### Searching crystals that contain tin for a target estimated Vickers hardness

Which of 11 crystals that contain tin has an estimated Vickers hardness of 7.10 GPa, within 0.08 GPa? The estimated Vickers hardness is calculated with PET-OMat-S in UPET 0.3.1 for one candidate at a time.

For each candidate, earlier calculations give the mean nearest-neighbour distance shown in the table.

```json
[
  {"candidate": "Si3Ge2Sn", "structure": "Cm", "mean nearest-neighbour distance (Å)": 2.43},
  {"candidate": "Si8GeSnC2", "structure": "Cm", "mean nearest-neighbour distance (Å)": 2.14},
  {"candidate": "Si4GeSn", "structure": "P3m1", "mean nearest-neighbour distance (Å)": 2.41},
  {"candidate": "Si10GeSn", "structure": "Cm", "mean nearest-neighbour distance (Å)": 2.39},
  {"candidate": "SiGeSn3", "structure": "Pm", "mean nearest-neighbour distance (Å)": 2.63},
  {"candidate": "SnC", "structure": "P6_3mc", "mean nearest-neighbour distance (Å)": 2.20},
  {"candidate": "Si7Sn", "structure": "Amm2", "mean nearest-neighbour distance (Å)": 2.39},
  {"candidate": "Si11Sn", "structure": "Cm", "mean nearest-neighbour distance (Å)": 2.38},
  {"candidate": "Si5Sn", "structure": "P3m1", "mean nearest-neighbour distance (Å)": 2.40},
  {"candidate": "Si5Sn2", "structure": "R3m", "mean nearest-neighbour distance (Å)": 2.44},
  {"candidate": "Si7Ge3SnC", "structure": "Cm", "mean nearest-neighbour distance (Å)": 2.26}
]
```

For crystals that contain tin, earlier results indicate that the estimated Vickers hardness is mostly lower where the mean nearest-neighbour distance is larger. The search uses this as a guide. For Si7Sn, the first candidate, the result is 7.56 GPa. Too high a result calls for a larger mean nearest-neighbour distance, and Si4GeSn, with 2.41 Å, gives 6.86 GPa. Since the result is too low, the next candidate has a smaller mean nearest-neighbour distance. This is Si5Sn, at 2.40 Å, and it gives 7.16 GPa. Since this is within the tolerance of the target value, this crystal is the one that was looked for, found after three runs.